In this search, the setting that changes is the pressure, and the goal is a lattice parameter c of 48.6981 Å for AlGa2In2P5 (R3m), within 0.0100 Å. All runs use PBE+D3(BJ) in CP2K. Only the following settings can be computed: 0, 0.5, 1 and 1.5 GPa.

A first calculation at 0.5 GPa yields 48.8969 Å. With the current result too high, physics offers a clear hint: pressure usually shortens the lattice parameters. Following that hint, the search moves to 1.5 GPa, which gives 48.7046 Å. This result is within the tolerance, which brings the search to an end.